## Selecting among bismuth-doped crystals by substitution energy

The question is which of 11 bismuth-doped crystals has a substitution energy of 0.318 eV, within 0.060 eV. The substitution energy is calculated with LDA in CP2K 2026.2, for one candidate at a time.

For each candidate, the distance to the site's neighbours is already known from earlier calculations. The following table gives these values.

```json
[
  {"candidate": "SiSn", "crystal structure": "P3m1", "defect": "Bi-doped, cell of 24 atoms", "mean distance to neighbours (Å)": 2.82},
  {"candidate": "ZnPbS2", "crystal structure": "R-3m", "defect": "Bi-doped, −4.5% biaxial strain in the (0001) plane, cell of 32 atoms", "mean distance to neighbours (Å)": 2.59},
  {"candidate": "MgO2", "crystal structure": "Pa-3", "defect": "Bi-doped, cell of 48 atoms", "mean distance to neighbours (Å)": 2.33},
  {"candidate": "Sn3TeSe2", "crystal structure": "P-3m1", "defect": "Bi-doped, cell of 24 atoms", "mean distance to neighbours (Å)": 3.06},
  {"candidate": "Sn2TeSeS2", "crystal structure": "P3m1", "defect": "Bi-doped, −2% biaxial strain in the (0001) plane, cell of 24 atoms", "mean distance to neighbours (Å)": 2.93},
  {"candidate": "GeSb4Te7", "crystal structure": "P-3m1", "defect": "Bi-doped, cell of 36 atoms", "mean distance to neighbours (Å)": 3.03},
  {"candidate": "Si7Ge", "crystal structure": "P3m1", "defect": "Bi-doped, cell of 32 atoms", "mean distance to neighbours (Å)": 2.59},
  {"candidate": "Ge2Sn3", "crystal structure": "R-3m", "defect": "Bi-doped, cell of 30 atoms", "mean distance to neighbours (Å)": 2.85},
  {"candidate": "TiSn2S6", "crystal structure": "C2/m", "defect": "Bi-doped, cell of 27 atoms", "mean distance to neighbours (Å)": 2.72},
  {"candidate": "SiGe", "crystal structure": "zinc blende", "defect": "Bi-doped, cell of 32 atoms", "mean distance to neighbours (Å)": 2.66},
  {"candidate": "Si7Sn", "crystal structure": "Amm2", "defect": "Bi-doped, cell of 32 atoms", "mean distance to neighbours (Å)": 2.60}
]
```

Earlier work on bismuth-doped crystals gives a rule. A larger distance to the site's neighbours mostly means a lower substitution energy. The search follows this rule. The first candidate is Bi-doped Sn2TeSeS2. Its substitution energy comes out as 0.040 eV. The value is too low. So the search moves to a smaller distance to the site's neighbours. The next candidate is Bi-doped Ge2Sn3 (2.85 Å), which gives 0.182 eV. Since this is too low, Bi-doped SiSn is chosen next. Its distance to the site's neighbours, 2.82 Å, is smaller. It gives 0.624 eV. No crystal met the target. The search rule and the computed values together suggest a distance to the site's neighbours of 2.82 Å to 2.85 Å. Every untried candidate lies outside this range. In total, three runs were made. The closest result was 0.182 eV, obtained for Bi-doped Ge2Sn3.